The aim is to find which of 13 crystals of space group P2/m that contain molybdenum has a bulk modulus of 194.18 GPa, within 7.00 GPa. The bulk modulus is calculated for one candidate at a time with PBEsol in the unnamed code.

The table lists the volume per atom of each candidate, taken from earlier calculations.

```
candidate,volume per atom (Å³)
TiTaMo2,15.914
WMo3N4,9.819
HfW2MoO8,11.420
HfVMo2,15.876
NbMo3,15.796
HfNbMo2N4,10.434
ZrVMo2,15.961
LaVMo2,19.049
TaMoAs4,17.102
TiNbMo2,15.856
WMo3,15.424
TiMo3,15.259
HfNi2MoSi8,14.704
```

The candidates are crystals of space group P2/m that contain molybdenum. For such crystals of space group P2/m that contain molybdenum, earlier results link a larger volume per atom with a lower bulk modulus in most cases. The choice relies on this link.

The first calculation, for WMo3N4, yields a bulk modulus of 389.59 GPa. Above target. Next is ZrVMo2, chosen for its larger volume per atom (15.961 Å³), with the result 192.01 GPa. This crystal meets the target, which ends the search.